Locating the thickness of a film with (010) faces at which Zn3HgS4 (Cm) attains a prescribed electron affinity

This section follows a search for the thickness of a film with (010) faces that gives Zn3HgS4 (Cm) an electron affinity of 3.68 eV, within 0.02 eV, the electron affinity being calculated with PBE in VASP. At our disposal are runs at the settings 3.9, 5.9, 7.9 and 9.8 Å and at no others, and it is within this set that the answer has to be found.

The search opens with a run at 9.8 Å, which gives 4.18 eV. The search began at an end of the available settings, where the result proved too high. With every remaining option on the opposite side, the natural next step was 7.9 Å, and it produced 4.13 eV. This is closer, though not yet close enough, so we continue in the same direction to 5.9 Å, where the result is 3.99 eV. Moving on in the same direction, as the last step did not go far enough, we reach 3.9 Å, where the calculation gives 3.69 eV. The value is within the tolerance, so the search stops at this point.